The question addressed here is which of 10 crystals that contain copper reaches a Young's modulus of 138 GPa, allowing a deviation of 3 GPa. Candidates were calculated singly with PET-OMat-S in UPET 0.3.1. The following table lists the volume per atom of each candidate, taken from earlier calculations.

| candidate | structure | volume per atom (Å³) |
|---|---|---|
| Cu3N | ReO3 type | 13.84 |
| Ni3Cu7Ag2 | P-4m2 | 12.48 |
| NiCu2Sn | Amm2 | 13.84 |
| Al2CuRh | Heusler | 13.45 |
| CoNi2Cu | R3m | 11.02 |
| CoCu2Sn | P4mm | 14.05 |
| CdCu2Pb | Heusler | 18.66 |
| GaNi2Cu2Ag3 | Pmmm | 14.07 |
| CoCuAg2 | R3m | 14.73 |
| TiCoCu | Imma | 12.86 |

In earlier results for crystals that contain copper, crystals with a larger volume per atom have mostly shown a lower Young's modulus. This observation is used to choose among the candidates.

The value obtained for GaNi2Cu2Ag3, the starting candidate, is 106 GPa. The next candidate is TiCoCu, selected for its smaller volume per atom of 12.86 Å³, since the previous value was too low. Its result is 162 GPa. The last two results define a straight line. It reaches the target at a volume per atom of about 13.38 Å³. Among those left, Al2CuRh is closest, at 13.45 Å³, and gives 138 GPa. Since the value is within the tolerance, this crystal is identified as the one sought, and no further candidates need to be examined.